# Finding a target mean nearest-neighbour distance for HfSi4GeN8 (R3m) by varying the biaxial strain in the (10-10) plane

Our question is simple to state: what biaxial strain in the (10-10) plane brings the mean nearest-neighbour distance of HfSi4GeN8 (R3m) to 1.831 Å, to within 0.002 Å? Calculations with LDA in VASP will tell us. Runs are available at -3, -2, -1 and 0 % and at no other settings.

The first run, at 0 %, gives 1.852 Å.

Our current value is too high. Because stretching a crystal usually moves its atoms apart, the next run uses −2 %, and the result is 1.832 Å. This lies within the tolerance, so we are done.